## In search of the right biaxial strain in the (001) plane: the mean nearest-neighbour distance of LaAlO3 (cubic perovskite)

My question here is simple: what biaxial strain in the (001) plane brings the mean nearest-neighbour distance of LaAlO3 (cubic perovskite) to 2.050 Å, give or take 0.001 Å? To find out, I ran PBE calculations in Quantum ESPRESSO. I could only run the calculations at -1, 0, +1 and +2 %, so the answer has to come from those settings.

My first run, at 0 %, gives 2.064 Å. So far the value was too high. It is well established that stretching a crystal usually moves its atoms apart, so the next setting to try was -1 %, and it gave 2.050 Å. Since this is within the tolerance, there was no need for another run.